Suppose we need the film height of In2Te3 (single layer) to be 6.95 Å, within 0.01 Å. We find the biaxial strain in its plane that achieves this by calculating with PBEsol in VASP 6.6.1 at one setting after another. Keep in mind that the search is limited to the settings -2, -1, 0, +1 and +2 %, because runs can only be carried out at these.

A first run at 0 % returns 7.01 Å. The value is above the target. With only one point we cannot yet say in which direction to move, so we try −2 % next and get 7.13 Å. The last two runs define a straight line, and it meets the target at about +1.0 %. Since +1 % is the nearest setting we can use, we run there and find 6.95 Å. The value is within the tolerance, which completes the search after three runs.